I ran PET-MAD-S 1.6 in UPET 0.3.1 to find the pressure at which VCoB2 (I-4m2) reaches a density of 6.73 g/cm³. The tolerance was 0.01 g/cm³. Any run would have to use one of 0, 2.5, 5 and 7.5 GPa.

At 0 GPa, the first result is 6.61 g/cm³. The current value is too low. The relevant fact here is that pressure raises the density. Following it, the next setting is 5 GPa. That run gives 6.73 g/cm³. This one is within the tolerance. The search is finished.